# Target density of MoN (NiAs type): scan over biaxial strain in the (0001) plane

The question was at which biaxial strain in the (0001) plane the density of MoN (NiAs type) would come to 9.03 g/cm³, with a tolerance of 0.01 g/cm³. Calculations with PBEsol in VASP were used to answer it. Only the settings 0, +0.75, +1.5 and +2.25 % were accessible to the calculations.

Starting at 0 %, the calculation returned 9.32 g/cm³.

The value at that point was too high. Since stretching a crystal usually lowers its density, the next run used +1.5 %, which gave 9.12 g/cm³.

A straight line through the last two runs reached the target at about +2.17 %. The nearest available setting was +2.25 %, which gave 9.03 g/cm³.

That result was close enough to 9.03 g/cm³, so the search stopped after three runs.